We have 12 crystals of space group P-4m2 and want one with a volume per atom of 17.037 Å³, give or take 0.600 Å³. The volume per atom is obtained from PBEsol calculations in the unnamed plane-wave code, for one candidate after another. The mean atomic mass is already known for every candidate and is listed below.

| candidate | mean atomic mass (u) |
|---|---|
| Ta2H | 120.97 |
| GaAlN2 | 31.18 |
| Si2GeSn | 61.88 |
| GaInAs2 | 83.60 |
| GaSbAs2 | 85.33 |
| SiGe2Sn | 73.01 |
| ZnSnN2 | 53.03 |
| AgI2 | 120.56 |
| CdGeAs2 | 83.72 |
| Al3Cu | 36.12 |
| ZnSn2N2 | 66.16 |
| GaInP2 | 61.62 |

We choose with a rule drawn from earlier results for crystals of space group P-4m2: a higher mean atomic mass mostly means a larger volume per atom.

1. We start with ZnSnN2, whose volume per atom comes out as 13.439 Å³.
2. To bring the value up, we pick ZnSn2N2, whose mean atomic mass of 66.16 u is higher. This yields 17.199 Å³.

That matches 17.037 Å³ within the tolerance, so this crystal is the one sought, found after two runs.